### Which crystal fits? A target Fermi velocity among crystals of the Cu3Au type

Which of 11 crystals of the Cu3Au type has a Fermi velocity of 6.605 ×10⁵ m/s, within 0.100 ×10⁵ m/s? We calculate the Fermi velocity for one candidate at a time. Each run uses BLYP in SIESTA 5.4.2. Before these calculations, all structures were relaxed with PBEsol.

We already have the mean atomic mass of each candidate. The table shows these values.

| candidate | mean atomic mass (u) |
|---|---|
| Ru3Ge | 94 |
| VPt3 | 159 |
| Co3Rh | 70 |
| TiRh3 | 89 |
| Fe3Pt | 91 |
| AgW3 | 165 |
| NbRh3 | 100 |
| Fe3Ge | 60 |
| HfRh3 | 122 |
| NbCd3 | 108 |
| Ni3Sn | 74 |

The choice is guided by earlier results for crystals of the Cu3Au type. In those, the mean atomic mass and the Fermi velocity mostly increase together. A higher mean atomic mass therefore points to a higher Fermi velocity.

The first calculation is for Co3Rh. It gives 3.085 ×10⁵ m/s. Too low. We move to a higher mean atomic mass and choose VPt3 (159 u). The result is 2.700 ×10⁵ m/s. With VPt3, the result moved in the wrong direction. The rule of thumb failed here. Other factors besides the mean atomic mass must matter. The search goes on. We are below the target. Next is AgW3, with a higher mean atomic mass of 165 u. Its result is 6.598 ×10⁵ m/s. This crystal meets the tolerance. The search ends after three runs.